Calculations with MACE-MPA-0 in MACE are made for one candidate at a time to find which of 14 crystals of space group P-3m1 has an elastic constant C12 of 35.8 GPa to within 8.0 GPa. The mean nearest-neighbour distance of each candidate is known from earlier calculations and is listed below.

\begin{tabular}{lr}
\hline
candidate & mean nearest-neighbour distance (Å) \\
\hline
Y2O3 & 2.2898 \\
Cd2PbS3 & 2.7942 \\
Na2AgI3 & 3.1762 \\
NbAlTe2 & 2.8992 \\
Ti2CN4 & 1.6448 \\
WMo3N4 & 2.1596 \\
CdPb2Se3 & 2.9972 \\
MgZn2Se3 & 2.6901 \\
La2O3 & 2.4411 \\
Hf8Al2C3N3 & 2.3483 \\
Ti3C2N & 2.1395 \\
LaLuSc2O6 & 2.1195 \\
CrPtSb2 & 2.7730 \\
Sc2O3 & 2.1160 \\
\hline
\end{tabular}

Among crystals of space group P-3m1, a larger mean nearest-neighbour distance has mostly gone with a lower elastic constant C12 in earlier results, and the search uses this to choose the next candidate. Sc2O3 is calculated first and gives 149.6 GPa. The value exceeds the target. Next is MgZn2Se3, which has a larger mean nearest-neighbour distance (2.6901 Å). Result: 45.5 GPa. The last two results, joined by a straight line, point to a mean nearest-neighbour distance of roughly 2.7436 Å. Next: CrPtSb2 (2.7730 Å), result 74.2 GPa. Against the rule of thumb, the result for CrPtSb2 increased the distance to the target. Mean nearest-neighbour distance does not account for everything, so further candidates are calculated. Since the result is above target, CdPb2Se3 is chosen for its larger mean nearest-neighbour distance of 2.9972 Å. It gives 38.3 GPa. The value agrees with 35.8 GPa within tolerance, which identifies this crystal as the one being searched for.